Locating a desired value of electron affinity among films with (100) faces that contain oxygen

Which of 9 films with (100) faces that contain oxygen comes to an electron affinity of 1.6 eV, within 0.2 eV, was determined through successive MS2 calculations in VASP, one candidate per run. Before the calculations, the structures were relaxed with r2SCAN.

The candidates and their band gap, as known from earlier calculations, are set out below.

| candidate | crystal structure | film | band gap (eV) |
|---|---|---|---|
| MgSb2O6(100) | P4_2/mnm | 7.1 Å | 2.2 |
| SiO2(100) | P4_12_12 | 10.1 Å | 2.8 |
| HfSnO4(100) | Cmmm | 16.9 Å | 1.7 |
| BiPO4(100) | Cmcm | 10.5 Å | 3.4 |
| Al2O3(100) | C2/m | 17.4 Å | 4.8 |
| MnSeO3(100) | Pnma | 12.0 Å | 1.7 |
| PbO2(100) | rutile | 12.5 Å | 0.3 |
| CaSO4(100) | Cmcm | 10.5 Å | 6.1 |
| ZrO2(100) | P4_2/mnm | 9.7 Å | 4.2 |

Earlier results for films with (100) faces that contain oxygen show that those with a larger band gap mostly have a smaller electron affinity, and this trend guided the choice.

The search begins with SiO2(100), which gives 4.1 eV. Since the value exceeds the target, the next candidate is Al2O3(100), whose band gap is larger at 4.8 eV. Its result is 2.1 eV. Too high a value calls for a larger band gap, so CaSO4(100), with 6.1 eV, follows and gives 1.5 eV. Its result meets the target of 1.6 eV within the tolerance, which identifies it as the crystal sought.